Which of 13 films that contain sulfur has an electron affinity of 4.0 eV, within 0.1 eV? To find out, we calculate the electron affinity for one candidate after another with r2SCAN in VASP. Before these calculations, all structures were relaxed with LDA.

The table below collects the band gap for every candidate, taken from earlier calculations.

| candidate | crystal structure | film | band gap (eV) |
|---|---|---|---|
| Ba2SrS3(001) | – | 9 Å, Ba at the surface | 2.3 |
| Sb4Te3S3(010) | C2/m | 8.2 Å | 1.0 |
| MgZn3CdS5(11-20) | R3m | 3.8 Å | 3.1 |
| ZnS(10-10) | P6_3mc | 10.8 Å | 1.6 |
| MgZn2S3(010) | – | 12 Å, S at the surface | 3.3 |
| Ga2S3(100) | Imm2 | 12.6 Å | 2.3 |
| GeS2(10-11) | P3_221 | 8.0 Å | 0.9 |
| NaLuS2(11-20) | R-3m | 7.6 Å | 3.0 |
| ZrSnS4(110) | Imma | 7.6 Å | 1.2 |
| Na2S(110) | antifluorite | 20.3 Å | 3.0 |
| Pb3TeSeS(11-20) | P3m1 | 8.6 Å | 1.3 |
| Pb5SeS4(110) | I4/mmm | 11.8 Å | 1.3 |
| SrS(001) | – | 9 Å, Sr at the surface | 2.9 |

Earlier results for films that contain sulfur show that those with a larger band gap mostly have a smaller electron affinity, and this guides which candidate to try next.

The first candidate is Ba2SrS3(001), and its electron affinity comes out as 1.4 eV.

Below target. A candidate with a smaller band gap is taken: GeS2(10-11), band gap = 0.9 eV, giving 5.5 eV.

That is too high, so a crystal with a larger band gap is next: ZnS(10-10), whose band gap is 1.6 eV. It gives 3.7 eV.

Below target. The next choice is Pb5SeS4(110), with a smaller band gap of 1.3 eV. Its result is 3.1 eV.

The result for Pb5SeS4(110) moved away from the target, against the rule of thumb, so the band gap is clearly not all that counts. The search continues. Because the result is too low, we choose Sb4Te3S3(010) next, whose band gap of 1.0 eV is smaller. Its value is 4.0 eV.

This crystal therefore fulfils the search, which ends after five runs.